Which of 11 crystals that contain palladium has a maximum atomic spin moment of 1.79 μB, within 0.07 μB? The maximum atomic spin moment is calculated with RPBE in GPAW for one candidate at a time. Relaxation of the crystal structures had been done with PBEsol before the present calculations.

The table below lists the density of states near the Fermi level of each candidate, taken from calculations made earlier.

| candidate | structure | DOS within 0.2 eV of the Fermi level (states/eV per atom) |
|---|---|---|
| MnNiPdPt | Pmmm | 0.866 |
| MnCoNiPd | Pmm2 | 0.756 |
| Fe2CoPd3 | Amm2 | 0.958 |
| Mn2Co3Pd | P3m1 | 1.199 |
| FePd | P4/mmm | 0.612 |
| Fe5Co4Pd | P4/m | 0.901 |
| Co3Pd3Si2Ge | P-6 | 0.879 |
| FeCoNiPd | Pmmm | 0.668 |
| CoPd | WC type | 0.985 |
| CoPd3Ge2 | Amm2 | 0.886 |
| CoNi2Pd3 | Amm2 | 1.428 |

Earlier results for crystals that contain palladium show that those with a higher density of states near the Fermi level mostly have a smaller maximum atomic spin moment. This relation guides the choice among the candidates.

The first candidate is Fe5Co4Pd, whose maximum atomic spin moment comes out as 2.71 μB. To bring the value down, a crystal with a higher density of states near the Fermi level is needed. Mn2Co3Pd, with 1.199 states/eV per atom, gives 1.79 μB. The value matches 1.79 μB within the tolerance, so this is the crystal sought.